The target is a mean nearest-neighbour distance of 2.5092 Å for Sb2S3 (Pnma), with an accepted deviation of 0.0005 Å. The required biaxial strain in the (100) plane is found from a series of r2SCAN+D3(BJ) calculations in VASP. No setting other than -1.5, -0.75, 0, +0.75 and +1.5 % can be used in a run.

The search is started at 0 %, where 2.5066 Å is found. Because a single run gives no indication of how the setting should be changed to raise the value, a second run is performed at -0.75 %. The result is 2.5090 Å. The search therefore ends, the target of 2.5092 Å having been reached within the tolerance after two runs.